### A worked search: the band gap of crystals of space group Fm-3m that contain bromine

In this example we had 12 crystals of space group Fm-3m that contain bromine and wanted to find one with a band gap of 2.8 eV, within 0.1 eV. We calculated the band gap with PBEsol in Quantum ESPRESSO, one candidate at a time. We began by looking up the volume per atom of each candidate, which earlier calculations had already provided. These values are collected here.

| candidate | volume per atom (Å³) |
|---|---|
| Na2TeBr6 | 32.12 |
| Cs2InAgBr6 | 32.48 |
| Na2TaBr6 | 29.27 |
| Cs2SBrF6 | 21.25 |
| Rb2TeBr6 | 34.24 |
| Na2YAgBr6 | 32.94 |
| Rb2PtBr6 | 30.95 |
| Cs2TeBr6 | 35.70 |
| Rb2PdBr6 | 30.51 |
| Cs3YBr6 | 44.90 |
| Rb3SbBr6 | 41.79 |
| CsRbCd2Br6 | 32.77 |

We used a trend seen in earlier results for crystals of space group Fm-3m that contain bromine: those with a larger volume per atom mostly had a larger band gap. This guided which candidate we picked.

As the first candidate we took Rb2PdBr6. The result was 0.4 eV. The last value was too low, so we looked for a larger volume per atom. With 41.79 Å³, Rb3SbBr6 fit, and it gave 2.8 eV. Since this matched the target of 2.8 eV closely enough, we had found the crystal we wanted.